The search covers 12 crystals that contain tin. Effective hole mass is calculated successively with LDA in FLEUR until a value within 0.1 mₑ of 4.1 mₑ is found. The calculations use structures previously relaxed with rev-vdW-DF2.

Earlier calculations give the following band gap for each candidate.

| candidate | structure | band gap (eV) |
|---|---|---|
| Sn2S3 | Pnma | 0.420 |
| SnPbO2 | P4/nmm | 0.641 |
| SnCl2 | Pnma | 2.933 |
| HfSn2SeS5 | P3m1 | 0.500 |
| Ge3SnSe4 | Pm | 0.533 |
| Ca3SnCl8 | P3m1 | 2.404 |
| Ge3SnTeSeS2 | Pm | 0.315 |
| MgSn3O4 | P4mm | 1.184 |
| GeSnS2 | Pmn2_1 | 0.746 |
| ZrSnCl6 | P-31m | 2.281 |
| ZnSnSeS | R3m | 0.784 |
| ZrSn2S6 | P-3m1 | 0.811 |

Earlier results for crystals that contain tin show that those with a larger band gap mostly have a larger effective hole mass. This guides the choice of candidates.

The search starts with MgSn3O4, which gives 1.0 mₑ.

Since the value is below the target, Ca3SnCl8 is chosen for its larger band gap (2.404 eV). Result: 4.1 mₑ.

This crystal fits the search, which ends after two runs.